We determine the pressure at which Ta2O5 (Cmmm) attains a density of 7.74 g/cm³ to within 0.01 g/cm³, using PBEsol in GPAW. Only the settings 0, 2.5, 5 and 7.5 GPa are admissible for the calculations.

Starting from 0 GPa, the calculation gives 7.57 g/cm³.

The value obtained so far is too low. It is known that pressure raises the density, so the search moves to 2.5 GPa and obtains 7.66 g/cm³.

Linear estimation from the two latest runs gives about 4.7 GPa. The nearest available setting is 5 GPa, which returns 7.74 g/cm³.

The search is complete after three runs, since this value matches the target within the tolerance.

For reference, each run is listed below in order of execution.

```
pressure (GPa)  density (g/cm³)
0                          7.57
2.5                        7.66
5                          7.74
```